Question: at which pressure does the density of PtRu (WC type) reach 17.461 g/cm³, within 0.020 g/cm³? Answered by calculations with PBEsol in Quantum ESPRESSO 7.5. Runs can be made only at 0, 2, 4, 6 and 8 GPa.

First result, at 8 GPa, is 17.763 g/cm³. The value is too high. Given that pressure raises the density, the appropriate next setting is 4 GPa. The run with 4 GPa gives 17.559 g/cm³. Estimate (straight line, last two runs): 2.1 GPa. Available setting closest to it: 2 GPa, with 17.453 g/cm³. That meets the target of 17.461 g/cm³ within the tolerance, so no further run is needed.